We looked for a crystal with a band gap of 3.523 eV, give or take 0.200 eV, among 14 crystals of 5 elements. Candidates were calculated one by one with HSE06@PBE in GPAW. The crystal structures were relaxed with PBE before these calculations. For each candidate, the mean atomic mass is already available:

| candidate | structure | mean atomic mass (u) |
|---|---|---|
| Mg3ZnSi2Ge2N8 | P1 | 28 |
| Mg4Cd2Te3Se2S | Cm | 75 |
| AlGaIn2As2P2 | P1 | 67 |
| AlGaCd3SnO8 | Cm | 49 |
| BaSrZrHfO6 | I-4 | 59 |
| K4Na4SiGe3As8 | C2 | 55 |
| K4Na4Si3GeAs8 | C2 | 50 |
| Zn2Cd2HgSe3S2 | Cm | 86 |
| Zn4SiGeSn2O12 | R3 | 40 |
| Li4Cd2SiGeO8 | C2 | 30 |
| NaBe2BO3F2 | R32 | 15 |
| Cs2LaYZn2Te6 | C2/m | 116 |
| Al2Ga2InSbAs4 | Cm | 73 |
| ZnCd2TeSeS | Pmm2 | 88 |

For crystals of 5 elements, earlier results point to a rule: a higher mean atomic mass usually means a smaller band gap. That guides the choice of candidates.

A first calculation for Mg3ZnSi2Ge2N8 gives a band gap of 4.333 eV. Since that is too high, we pick Zn4SiGeSn2O12, whose mean atomic mass is higher at 40 u. Its result is 3.262 eV. Going by a linear estimate through the last two results, the target needs a mean atomic mass of about 37 u. Next is Li4Cd2SiGeO8, closest at 30 u, which gives 4.165 eV. This search comes up empty. The results from three runs and the selection rule put the wanted mean atomic mass between 30 u and 40 u, and no remaining candidate has a value in that span. For reference, the closest was Zn4SiGeSn2O12 at 3.262 eV.